For TaNbAl2O8 (Cm), the biaxial strain in the (010) plane is sought at which the strain normal to the plane equals 1.758 % to within 0.200 %. Each run uses SevenNet-l3i5 in SevenNet. The available settings are limited to -2.4, -1.2, +1.2 and +2.4 %.

We start at +1.2 %, which gives -0.847 %. It is known that a crystal that is stretched in a plane usually gets thinner across it. With the value so far too low, the search moves to -1.2 %, which yields 0.857 %.

From a linear estimate through the last two points, the target lies at about -2.5 %. The run at the nearest available setting, -2.4 %, gives 1.724 %. This run is within the tolerance, and the search concludes after three runs.